This section searches 8 crystals of space group Pm that contain oxygen for a minimum direct gap of 0.928 eV, within 0.080 eV. Each candidate is calculated in turn with PBE+D3(BJ) in Quantum ESPRESSO. The structures used here come from an earlier relaxation with PBEsol.

Each candidate appears below with its known mean atomic mass.

```json
[
  {"candidate": "NaTlH2O2", "mean atomic mass (u)": 43.6},
  {"candidate": "MgZnCd2O4", "mean atomic mass (u)": 47.3},
  {"candidate": "Zn3CdO4", "mean atomic mass (u)": 46.6},
  {"candidate": "MgZn2CdO4", "mean atomic mass (u)": 41.4},
  {"candidate": "KNaH2O2", "mean atomic mass (u)": 16.0},
  {"candidate": "MgZn7O8", "mean atomic mass (u)": 38.1},
  {"candidate": "CsNaH2O2", "mean atomic mass (u)": 31.7},
  {"candidate": "RbNaH2O2", "mean atomic mass (u)": 23.7}
]
```

Among crystals of space group Pm that contain oxygen, a higher mean atomic mass mostly goes with a smaller minimum direct gap. The search uses this to pick candidates.

1. The search starts with MgZn7O8. The result is 1.123 eV.
2. Too high a value calls for a higher mean atomic mass. The next candidate is MgZn2CdO4, at 41.4 u. The result is 0.891 eV.

The tolerance is met. The search ends after two runs.